Target: a volume per atom of 24.65 Å³ for MgPbSe2 (R-3m), within 0.04 Å³. The setting varied is share of Pb replaced by Sn, and each run uses PBE in VASP. The available settings are limited to 0, 33.3, 66.7 and 100 %.

At 33.3 %, the first result is 25.15 Å³. As the value is too high and the direction is not yet known, the next run is at 100 %. It yields 24.63 Å³. This is within the tolerance, so the search ends. For exactly 24.65 Å³, interpolation between the runs gives a setting of about 97.4 %.